Suppose we need a crystal with a density of 9.3 g/cm³, within 0.3 g/cm³, from a set of 16 crystals of three elements. Calculations with PET-MAD-S 1.6 in UPET 0.3.1 are done for one candidate after another. We already know the mean atomic mass of every candidate, as the table below shows.

```
candidate  structure  mean atomic mass (u)
Ga3NO3        P6_3/m                  38.7
Cd2SbI        P4/mmm                 118.4
Ti3Al11W2       P4mm                  50.5
Al2CuRh         P4mm                  55.1
TaVC2           R-3m                  64.0
Nb8AsP7           C2                  64.7
SnSiO4            Cc                  35.1
ScIrSi3         I4mm                  64.3
Ga3AlAs4         R3m                  67.0
LuGaN2          R-3m                  68.2
Li5AgCl6       P-3m1                  29.6
NaZrAl4           Pm                  37.0
CaBrF         P4/nmm                  46.3
GaAsO4        P3_121                  34.8
Pd4SiSn3          R3                 101.2
W3MoSi8         P2/m                  72.7
```

Earlier results help here. Among crystals of three elements, those whose mean atomic mass is higher mostly have a density that is higher, and this guides the choice.

The first candidate is NaZrAl4, and its density comes out as 3.2 g/cm³. That falls short, so a crystal with a higher mean atomic mass is next. For Pd4SiSn3, with a mean atomic mass of 101.2 u, we find 9.4 g/cm³. This settles the question: Pd4SiSn3 gives 9.4 g/cm³, close enough to 9.3 g/cm³, after two runs.